The pressure at which the lattice parameter a of VFeSb (half-Heusler) equals 5.699 Å, to within 0.004 Å, is found by calculations in VASP with PBEsol. The calculations are restricted to the settings 0, 2, 4, 6 and 8 GPa.

A first calculation at 0 GPa returns 5.722 Å. The current result is too high. It is known that pressure usually shortens the lattice parameters. The search therefore moves to 2 GPa, which yields 5.701 Å. The result lies within the tolerance, and the search stops here, after two runs.